### How the biaxial strain in the (0001) plane controls the mean nearest-neighbour distance of TaNbC2 (P-6)

We want the biaxial strain in the (0001) plane at which TaNbC2 (P-6) has a mean nearest-neighbour distance of 2.1436 Å, give or take 0.0006 Å. To find it we run PBEsol calculations with VASP. We're limited here, because the only settings available for a run are -2.4, -1.6, -0.8 and 0 %.

The first run is at -1.6 %, and it comes out at 2.1480 Å.

The value so far is too high, and since stretching a crystal usually moves its atoms apart, the next setting to try is -2.4 %, which gives 2.1437 Å. So we have hit the target of 2.1436 Å within the tolerance, and it took two runs in total.